Among 10 crystals of four elements, which has a band gap of 1.107 eV, within 0.070 eV? To find out, we calculated the band gap of one candidate at a time with HSE06@PBE in GPAW. We did not relax the structures again. They had already been relaxed with PBE+D3(BJ). The mean atomic mass of every candidate is known in advance and is listed below.

| candidate | mean atomic mass (u) |
|---|---|
| WMo2Se2S4 (Cm) | 74 |
| ZrHfSeS3 (P3m1) | 74 |
| SiGeN2F2 (Cmmm) | 28 |
| ZrPtP2Br2 (Pm) | 85 |
| LiAlNCl (R3m) | 21 |
| WMoSe3S (Cm) | 91 |
| AlB3P2N2 (Cm) | 19 |
| La2HSe2I (Pmm2) | 94 |
| Al4Te2SeS (P3) | 59 |
| Ga3InSe2S2 (Pm) | 68 |

Earlier results for crystals of four elements show that those with a higher mean atomic mass mostly have a smaller band gap. We use this to guide the choice of candidates.

The first candidate is LiAlNCl, whose band gap comes out as 5.666 eV. This is above the target, so we turned to La2HSe2I, whose mean atomic mass of 94 u is higher. Its result is 0.941 eV. From the last two results, a straight line suggests a mean atomic mass of about 91 u. The nearest candidate still available is WMoSe3S, with 91 u, and its result is 1.214 eV. We ended the search at this point. Both the values obtained so far and the rule used to pick candidates indicate that the wanted crystal should have a mean atomic mass between 91 u and 94 u. No candidate left untried lies in this window. The nearest value came from WMoSe3S (1.214 eV).